### Search over biaxial strain in the (0001) plane for the wanted in-plane stress of SrMg2Sb2 (P-3m1)

This part of the work searches over biaxial strain in the (0001) plane for SrMg2Sb2 (P-3m1) until its in-plane stress matches -1.95 GPa to within 0.20 GPa, using PET-OMat-S+D3(BJ) calculations in UPET. Only -2, -1, +1 and +2 % are open to us as settings for the runs.

The first run, at +1 %, gives 0.89 GPa. Our current value is too high, and more stretching needs more tensile stress. That tells us which side to search, so the next setting was -2 %, giving -1.89 GPa. We are now within the tolerance of the target, so no further runs are needed. In total the search took two runs.